## Crystals that contain niobium: identification of a crystal with a specified maximum zone-centre phonon frequency without LO shift

The search covers 14 crystals that contain niobium, with the aim of finding a maximum zone-centre phonon frequency without LO shift of 702.4 cm⁻¹ (tolerance 20.0 cm⁻¹). Candidates were calculated one after another with PET-OMat-S in UPET.

The candidates and their volumes per atom, as obtained in earlier calculations, are as follows.

| candidate | volume per atom (Å³) |
|---|---|
| Ti2TaNbRu4 (P4/mmm) | 15.34 |
| ScNbMnCo (P4mm) | 14.93 |
| NbWMoSi6 (I4mm) | 14.01 |
| Nb5C6 (P6_3/mcm) | 12.19 |
| NbZn3 (Cu3Au type) | 15.32 |
| NbVMoO6 (Cm) | 12.50 |
| NbSi4C5 (I-4m2) | 11.25 |
| NbCrN2 (R-3m) | 9.84 |
| TaNb2P3 (C2/m) | 16.26 |
| Ta2NbP3 (P-3m1) | 16.28 |
| Nb3CN2 (Amm2) | 11.93 |
| TaNb3As2N2 (Pmm2) | 14.41 |
| ZrTiNb2Si4 (Pmm2) | 16.33 |
| NbAl2 (fluorite) | 20.35 |

Within crystals that contain niobium, earlier results link a larger volume per atom to a lower maximum zone-centre phonon frequency without LO shift in most cases. The candidates were chosen on this basis.

1. The calculation for TaNb3As2N2, taken first, yields 511.5 cm⁻¹.
2. Since the value falls short of the target, Nb3CN2 was taken next because of its smaller volume per atom of 11.93 Å³. The result is 699.9 cm⁻¹.

Nb3CN2 yields 699.9 cm⁻¹ and thus reaches the target of 702.4 cm⁻¹ after two runs.